## Choice of pressure for a target band gap of MgSnO2 (Pm)

We search for the pressure that brings the band gap of MgSnO2 (Pm) to 1.870 eV, within 0.030 eV, using HSE06@PBE calculations in GPAW 26.7.0. Structural relaxation preceded these calculations and was done with PBE+D3(BJ). Calculations are available only at 0, 2.5, 5 and 7.5 GPa.

The run at 0 GPa comes first and gives 2.170 eV.

With the value of the first run too high at the extreme setting, the search can proceed in one direction only. It continues with 2.5 GPa, giving 1.935 eV.

The change went the right way but fell short, so the next run is at 7.5 GPa, giving 1.645 eV.

Since the target falls between the runs at 2.5 GPa and 7.5 GPa, the next run is at 5 GPa, giving 1.773 eV.

No available setting reaches the target of 1.870 eV within tolerance. The results for the neighbouring settings 2.5 GPa and 5 GPa bracket it, but neither is close enough. The closest is 2.5 GPa, with 1.935 eV, and a straight line between the two results reaches the target at about 3.5 GPa.